The biaxial strain in the (001) plane at which SiO2 (Ima2) attains a prescribed mean nearest-neighbour distance

We determine the biaxial strain in the (001) plane for which the mean nearest-neighbour distance of SiO2 (Ima2) comes to 1.6084 Å, within 0.0004 Å, by a sequence of calculations with PET-MAD-S 1.6 in UPET 0.3.1. At settings other than -1.6, -0.8, 0, +0.8 and +1.6 %, no runs could be done.

The search begins at +1.6 %, where the result is 1.6135 Å.

It is known that stretching a crystal usually moves its atoms apart. With the current value too high, the search therefore moves to 0 %, where the result is 1.6083 Å.

The deviation from the target is now within the tolerance, and the search is concluded.

The interpolated setting for exactly 1.6084 Å is about +0.031 %.